## Finding a suitable shear modulus among crystals of space group R-3m

Which of 8 crystals of space group R-3m has a shear modulus of 28.07 GPa, within 6.00 GPa? To answer this, we calculate the shear modulus with PBEsol in VASP, one candidate at a time.

Earlier calculations already give the volume per atom of each candidate, as listed in the table below.

```
candidate    volume per atom (Å³)
NbMo2B6                     8.810
Zr2NbB6                     9.725
Mg3ZnSe4                   19.757
CdPb3Te4                   31.700
Cs2Cd2Br3F3                25.062
AlAgSe2                    22.785
SiGe                       21.266
CsYTe2                     37.886
```

Since earlier results for crystals of space group R-3m show that a larger volume per atom mostly goes with a lower shear modulus, we can use the volume per atom to guide the choice.

The search starts with NbMo2B6, which gives 168.53 GPa. This is too high, so a crystal with a larger volume per atom comes next: AlAgSe2, with 22.785 Å³. It gives 14.89 GPa. Joining the last two results with a straight line points to a volume per atom near 21.586 Å³. The closest remaining candidate is SiGe, at 21.266 Å³, which yields 56.65 GPa. After three runs, it is worth taking stock. The rule behind the search, together with the values computed so far, places the wanted volume per atom between 21.266 Å³ and 22.785 Å³. None of the candidates left to try has a value in that interval, so the search stops at this point. Of the crystals computed, AlAgSe2 came closest, at 14.89 GPa.